At which biaxial strain in the (100) plane does the maximum zone-centre phonon frequency without LO shift of In2SiGeO7 (Cm) reach 1040.3 cm⁻¹, within 0.5 cm⁻¹? PBE calculations in the unnamed plane-wave code answer this. The entries for this crystal cover -1.5, -0.75, 0, +0.75 and +1.5 % and no other settings.

A first calculation at 0 % yields 1037.8 cm⁻¹. The value lies below the target, and a probe at -0.75 % follows to find the direction. It returns 1040.0 cm⁻¹. The result lies within the tolerance, and the search stops here.